Searching crystals with the fluorite structure for a given density of states near the Fermi level

The question now is which of 8 crystals with the fluorite structure has a density of states near the Fermi level of 0.31 states/eV per atom, to within 0.05 states/eV per atom. I calculate the density of states near the Fermi level with PBEsol in PySCF 2.15.1, one candidate at a time. The table below lists the mean atomic mass of each candidate, which is already known.

\begin{tabular}{lr}
\hline
candidate & mean atomic mass (u) \\
\hline
TbH2 & 53.6 \\
SnO2 & 50.2 \\
ZrH2 & 31.1 \\
SmH2 & 50.8 \\
LaH2 & 47.0 \\
HfH2 & 60.2 \\
ScH2 & 15.7 \\
YH2 & 30.3 \\
\hline
\end{tabular}

Earlier results tell me that, for crystals with the fluorite structure, the density of states near the Fermi level mostly follows the mean atomic mass. This guides which candidate I try next.

For ScH2, the first candidate, I find 0.23 states/eV per atom. The result is too low. The next candidate should have a higher mean atomic mass, so I take YH2, with 30.3 u, and obtain 0.22 states/eV per atom. The rule of thumb does not hold for YH2, whose result moved away from the target. Evidently the mean atomic mass is not everything. The search goes on. Since the value lies below the target, I choose a crystal with a higher mean atomic mass. This is LaH2 (47.0 u), which gives 0.29 states/eV per atom. This is near enough to 0.31 states/eV per atom, and I take this crystal as the one sought.